**Looking through films that contain oxygen for a set ionisation energy**

Here are 12 films that contain oxygen. We want one whose ionisation energy comes to 9.781 eV, within 0.200 eV. Candidates are calculated one after another with HSEsol in VASP. The crystal structures were relaxed beforehand with PBE.

Earlier calculations already give the band gap of each candidate. The table below lists them.

| candidate | crystal structure | film | band gap (eV) |
|---|---|---|---|
| Bi2SeO2(101) | I4/mmm | 3.7 Å | 2.36 |
| NaLaO2(110) | I4_1/amd | 5.1 Å | 2.30 |
| MgGeO3(001) | C2/c | 10.3 Å | 3.75 |
| ZrGeO4(100) | I-4m2 | 3.9 Å | 4.76 |
| HfO2(001) | rutile | 6.4 Å | 5.66 |
| HfTiO4(010) | P2_1/m | 3.6 Å | 5.38 |
| Ge6P2N4O3(110) | – | 9 Å, P at the surface | 1.21 |
| CeO2(111) | fluorite | 9.5 Å | 3.39 |
| GeO2(0001) | P3_121 | 11.6 Å | 5.11 |
| CaHfTeO2(100) | I4mm | 3.8 Å | 2.42 |
| SiO2(110) | C222_1 | 4.4 Å | 7.28 |
| Zr2Sn3O10(110) | – | 7 Å, Zr at the surface | 3.31 |

For films that contain oxygen, the band gap and the ionisation energy tend to rise together. Earlier results show that a larger band gap mostly means a higher ionisation energy. The search follows that hint.

1. We start with HfO2(001). The calculation gives 7.641 eV.
2. That is too low, so the next candidate should have a larger band gap. The choice is SiO2(110), whose band gap is 7.28 eV. It gives 9.721 eV.

That result is close enough to the target of 9.781 eV. The search ends with this crystal.